To find the biaxial strain in the (001) plane that brings the mean nearest-neighbour distance of CrSi (P2_13) to 2.299 Å (within 0.001 Å), I ran a series of PET-OMAD-S calculations with UPET 0.3.1. The choice is limited to 0, +1, +2 and +3 %, so any answer has to be one of those.

At 0 % the result is 2.291 Å.

The value so far is too low. Since stretching a crystal usually moves its atoms apart, the next setting to try is +2 %, and that gives 2.308 Å.

Drawing a straight line through the last two points puts the target near +0.9 %. The closest setting I can use is +1 %, and it gives 2.299 Å.

That meets the target within the tolerance, and the search ends here.